At which strain along [0001] under uniaxial stress does the volume per atom of AuSn (NiAs type) reach 24.150 Å³, within 0.009 Å³? We answer this with rev-vdW-DF2 calculations in CP2K. The available settings are -1, -0.5, 0, +0.5 and +1 %. No other settings can be run.

First run: 0 %, giving 24.102 Å³.

The last result is too low, and stretching a crystal usually gives it more volume. The next setting is +0.5 %. It yields 24.146 Å³. This is within the tolerance, so the search ends.